# Finding a crystal with the wanted band gap among sheets that contain sulfur

The question: which of 12 sheets that contain sulfur has a band gap of 0.953 eV, within 0.030 eV? We calculate the band gap with PBEsol+D3(BJ) in SIESTA, one candidate at a time.

The table lists the mean nearest-neighbour distance of each candidate, as known from earlier calculations.

| candidate | form | mean nearest-neighbour distance (Å) |
|---|---|---|
| SiGeSn2Se2S6 | single layer | 2.429 |
| Bi6Te5Se3S | single layer | 2.983 |
| SnSeS | 2 layers | 2.626 |
| GaInS2 | single layer | 2.437 |
| Bi2S3 | single layer | 2.770 |
| Bi2SeS2 | single layer | 2.821 |
| SiGeSn2S8 | single layer | 2.403 |
| In4TeSe2S | 2 layers | 2.633 |
| SiGeSn2Se4S4 | single layer | 2.456 |
| Bi6TeSe3S5 | single layer | 2.838 |
| SnS2 | 3 layers | 2.586 |
| Bi2TeSeS | single layer | 2.883 |

We can use a trend from earlier results. For sheets that contain sulfur, the band gap is mostly larger where the mean nearest-neighbour distance is larger. We begin with SiGeSn2Se4S4, which gives 0.396 eV. Since the result is below the target, we pick In4TeSe2S, with a larger mean nearest-neighbour distance of 2.633 Å. Result: 1.094 eV. A straight line through the last two results puts the target at a mean nearest-neighbour distance of about 2.597 Å. Of those left, SnS2 comes nearest (2.586 Å), and it gives 0.943 eV. This crystal meets the target, and we stop after three runs.